**Finding the strain along [0001] under uniaxial stress that gives Al3AsP2 (P3m1) the wanted transverse strain**

Here the target is a transverse strain of 0.185 % for Al3AsP2 (P3m1), within 0.020 %, and the quantity we vary is the strain along [0001] under uniaxial stress. Calculations are done with PBE in the unnamed plane-wave code. Keep in mind that calculations are available only at -1, -0.5, +0.5 and +1 %, so the answer has to be one of these settings.

Starting at -0.5 %, we find 0.096 %. So far the result is too low. Recall that a crystal that is stretched in one direction usually shrinks across it. Following that, we try -1 % next and obtain 0.196 %. The result lies within the tolerance, and we are done. If we interpolate between the runs, we expect precisely 0.185 % at about -0.945 %.